**Finding the pressure that gives BaMoO3 (cubic perovskite) a chosen maximum zone-centre phonon frequency without LO shift**

I want to find the pressure at which BaMoO3 (cubic perovskite) has a maximum zone-centre phonon frequency without LO shift of 621 cm⁻¹, within 7 cm⁻¹. For this I use PBE in the unnamed plane-wave code. My calculations are limited to the following settings: 0, 5, 10, 15 and 20 GPa.

I begin at 0 GPa, which gives 512 cm⁻¹. Since the first run sat at the edge of the range and fell short, I can only move in one direction. I take 10 GPa and obtain 589 cm⁻¹. If the value changed linearly, the target would be reached at about 14.2 GPa. The closest available setting is 15 GPa. It gives 624 cm⁻¹. That is within the tolerance, so I stop here.